At which biaxial strain in the (001) plane does CsPbF3 (cubic perovskite) have a mean nearest-neighbour distance of 2.583 Å? Tolerance 0.003 Å. Runs use WC in SIESTA. We can compute at -2, -1, 0, +1 and +2 % and at no other settings.

At 0 % the value is 2.620 Å. Value too high at this point. Stretching a crystal usually moves its atoms apart, so we try −1 % next. The run gives 2.600 Å. A line through the last two points hits the target near −1.8 %. Closest option is −2 %. Got 2.581 Å. The result is within the tolerance. The search is finished after three runs.